Target: a shear modulus of 34 GPa, within 3 GPa. The candidates are 9 crystals of three elements. We run PBE calculations in VASP, one crystal after another. The table below shows the mean nearest-neighbour distance for each candidate. These values come from earlier calculations.

```
candidate                   mean nearest-neighbour distance (Å)
Mn3PdN (Pm-3m)                                           2.1294
LiAlC (P6_3/mmc)                                         2.1957
CsCdCl3 (cubic perovskite)                               2.8842
TaCrC2 (P4/mmm)                                          2.1681
In2PN (P-4m2)                                            2.3263
ZrTiN (Cmmm)                                             2.1585
La3InC (Pm-3m)                                           2.8389
AlIn2N3 (P-3m1)                                          2.2222
Li2ClF (P4/mmm)                                          2.3199
```

We pick candidates using earlier results for crystals of three elements. In that group, a larger mean nearest-neighbour distance mostly means a lower shear modulus.

For TaCrC2, the first candidate, we get 183 GPa. Since the value is too high, we look for a larger mean nearest-neighbour distance. CsCdCl3 has 2.8842 Å. It gives 14 GPa. The last two results suggest, by a straight line, a mean nearest-neighbour distance of about 2.7995 Å. Among those left, La3InC is nearest with 2.8389 Å. It yields 37 GPa. This crystal matches the target within the tolerance. The search is done.